The aim was to find the pressure that brings the density of Cs2IF (R-3m) to 4.14 g/cm³, within a tolerance of 0.06 g/cm³, on the basis of MACE-MPA-0 calculations carried out in MACE 0.3.16. Runs can be carried out only at 0, 1.5, 3, 4.5 and 6 GPa, with no intermediate settings.

The first run, at 4.5 GPa, gives 5.11 g/cm³. It is known that pressure raises the density. As the value reached so far is too high, the search moves to the side this points to, where 1.5 GPa gives 4.55 g/cm³. A straight line through the last two runs reaches the target at about −0.7 GPa. The nearest available setting is 0 GPa, which gives 4.16 g/cm³. This agrees with the target of 4.14 g/cm³ within the tolerance, and the search therefore ends here.